Which of 12 crystals of space group R-3m has an elastic constant C33 of 254 GPa, within 10 GPa? The elastic constant C33 is calculated with PET-OMat-S in UPET 0.3.1, one candidate at a time. The volume per atom of each candidate is known from earlier calculations, as listed below.

```
candidate   volume per atom (Å³)
Li4InAuPb2                19.442
SrP2C                     31.297
Co4PdPt                   13.676
Pb5TeSe2S2                29.799
GaFe3Bi                   15.584
RbNbN2                    14.970
RuMoN2                     9.825
HfTaSi2                   18.035
YTlSe2                    29.512
LiAsSe2                   20.840
Al2CoCu3                  14.864
Al2Ni5Pt                  12.030
```

The choice is guided by earlier results for crystals of space group R-3m: where the volume per atom is larger, the elastic constant C33 is mostly lower.

Starting with Pb5TeSe2S2 gives 64 GPa. Since the result falls short of the target, HfTaSi2 follows, with a smaller volume per atom of 18.035 Å³, and yields 163 GPa. Below target, so the search moves to a smaller volume per atom: Al2Ni5Pt at 12.030 Å³ gives 325 GPa. From the last two results, a straight line points to a volume per atom near 14.662 Å³. Running Al2CoCu3, at 14.864 Å³, gives 114 GPa. Linear estimate: a volume per atom near 12.984 Å³. The closest remaining candidate is Co4PdPt at 13.676 Å³, which yields 256 GPa. This is the crystal that was looked for. It meets 254 GPa, and the search needed five runs.